What share of Ge replaced by Si gives ZnGeN2 (Pna2_1) a band gap of 1.81 eV, within 0.08 eV? PBEsol calculations in VASP 6.6.1 provide the answer. Calculations are available only at 0, 25, 50, 75 and 100 %.

The first run, at 25 %, gives 2.25 eV. A second run is needed to find the direction, as the value is too high. At 50 % it gives 2.68 eV. The last step went the wrong way, so the next run is at 0 %, on the other side. It gives 1.84 eV. This is within the tolerance, so the search ends after three runs.

For reference, the runs are listed below in the order they were made.

```
share replaced (%),band gap (eV)
25,2.25
50,2.68
0,1.84
```